## The density of In2Ir (Fddd) as a function of biaxial strain in the (010) plane: locating the target

The question for In2Ir (Fddd) is at which biaxial strain in the (010) plane its density reaches 11.260 g/cm³, within 0.008 g/cm³. We are answering it with SevenNet-0 calculations in SevenNet. Only -1.6, -0.8, 0, +0.8 and +1.6 % are open to us as settings for the runs.

We started at 0 % and got 11.340 g/cm³.

So far the result is too high. Since stretching a crystal usually lowers its density, we moved to +0.8 % next, and that gave 11.302 g/cm³.

The linear estimate from the two most recent runs is about +1.68 %, so we went to the nearest available setting, +1.6 %. That gives 11.262 g/cm³.

With that inside the tolerance, we can stop. The search used three runs altogether.